Candidates: 11 crystals of two elements. Wanted: a density of 17.0 g/cm³, tolerance 0.1 g/cm³. The density is computed candidate by candidate with rVV10 in Quantum ESPRESSO 7.5.

Already available for all candidates: the mean atomic mass.

<table>
<tr><th>candidate</th><th>structure</th><th>mean atomic mass (u)</th></tr>
<tr><td>PbSe</td><td>rock salt</td><td>143.09</td></tr>
<tr><td>Zr3Al</td><td>Pm-3n</td><td>75.16</td></tr>
<tr><td>GaN</td><td>P-6m2</td><td>41.87</td></tr>
<tr><td>InP</td><td>R-3m</td><td>72.90</td></tr>
<tr><td>MoS2</td><td>P6_3/mmc</td><td>53.36</td></tr>
<tr><td>SnSe2</td><td>CdI2 type</td><td>92.22</td></tr>
<tr><td>AlRu</td><td>CsCl type</td><td>64.03</td></tr>
<tr><td>PdTe2</td><td>Pbca</td><td>120.54</td></tr>
<tr><td>TiW7</td><td>Im-3m</td><td>166.84</td></tr>
<tr><td>SiSe2</td><td>C222_1</td><td>62.01</td></tr>
<tr><td>MoSe2</td><td>R3m</td><td>84.63</td></tr>
</table>

Known trend for crystals of two elements: mean atomic mass and density mostly rise together. The choice of candidates follows this. The search starts with AlRu, which gives 7.7 g/cm³. That is too low. Next comes a crystal with a higher mean atomic mass: TiW7, at 166.84 u. It gives 17.0 g/cm³. This crystal fits. The search is complete after two runs.